### Adjusting biaxial strain in the (001) plane to reach a target minimum direct gap in Co2SbAsS2 (P2_1)

At which biaxial strain in the (001) plane does Co2SbAsS2 (P2_1) have a minimum direct gap of 0.766 eV, to within 0.008 eV? Calculations with PBE in VASP 6.6.1 are used to answer this. We can run the calculations at -1.6, -0.8, 0, +0.8 and +1.6 %, and at no other settings.

A first run at 0 % comes out at 0.671 eV. The result lies below the target. To find out which way to move, a second run is made at +1.6 %, giving 0.612 eV. Since the value moved the wrong way, −1.6 % is tried next, with a result of 0.762 eV. That is close enough to 0.766 eV, and the search stops after three runs.